This search targets a volume per atom of 9.37 Å³ (within 0.03 Å³) for GeC3O8 (C2), varying the biaxial strain in the (001) plane. All runs use PBEsol in GPAW. Runs can be performed at 0, +1.5, +3 and +4.5 %, but not at any intermediate setting.

At 0 %, the first result is 8.85 Å³. The result so far is too low. Since stretching a crystal usually gives it more volume, we move to +1.5 %, which gives 9.01 Å³. Fitting a straight line to the last two runs gives about +4.9 %. Running at +4.5 %, the nearest setting, yields 9.36 Å³. This matches the target of 9.37 Å³ within the tolerance, so the search ends.

All the runs described above appear in the following table, in the order in which they were made.

| strain (%) | volume per atom (Å³) |
|---|---|
| 0 | 8.85 |
| 1.5 | 9.01 |
| 4.5 | 9.36 |